A density of states near the Fermi level of 1.426 states/eV per atom, within 0.010 states/eV per atom, is wanted from one of 8 films that contain cobalt. Calculations with PBE in Quantum ESPRESSO 7.5 test the candidates one after another. The mean nearest-neighbour distance of every candidate is known from earlier calculations. The table lists them.

\begin{tabular}{lrrr}
\hline
candidate & crystal structure & film & mean nearest-neighbour distance (Å) \\
\hline
Fe3CoPd(0001) & – & 8 Å, Pd at the surface & 2.44 \\
CoPdSi2(100) & P2\_1 & 9.3 Å & 2.38 \\
FeCoB2(100) & Pmn2\_1 & 6.0 Å & 1.93 \\
Mn3CoB4(001) & – & 8 Å, Co at the surface & 1.92 \\
CoPd(001) & Fd-3m & 5.6 Å & 2.47 \\
Fe3Co2Pd(100) & Cmmm & 6.0 Å & 2.47 \\
Fe3Co2Ni(110) & P4/mmm & 6.1 Å & 2.41 \\
CoNiSiGe(110) & Pmm2 & 4.5 Å & 2.32 \\
\hline
\end{tabular}

In films that contain cobalt, a larger mean nearest-neighbour distance tends to come with a higher density of states near the Fermi level. Earlier results show this, and it steers the next pick. Starting with Mn3CoB4(001), we obtain 0.645 states/eV per atom. The result falls short of the target, so a larger mean nearest-neighbour distance is needed. CoPd(001) has 2.47 Å and gives 1.429 states/eV per atom. That matches the target of 1.426 states/eV per atom. The search ends here.